Goal: find the pressure at which the minimum optical phonon frequency of GaIn2Sb2As (P3m1) reaches 22.97 cm⁻¹, within 0.60 cm⁻¹. Calculations with PET-OMat-S+D3(BJ) in UPET answer this. The settings open to us are limited to 0, 1.5, 3, 4.5 and 6 GPa.

At 0 GPa the result is 30.01 cm⁻¹. Result too high at the extreme setting used first. Only one side is left to try, starting with 3 GPa: 25.16 cm⁻¹. Drawing a straight line through the last two results puts the target near 4.4 GPa. Next run at 4.5 GPa, the nearest available, gives 22.63 cm⁻¹. Close enough to 22.97 cm⁻¹, and the search stops here.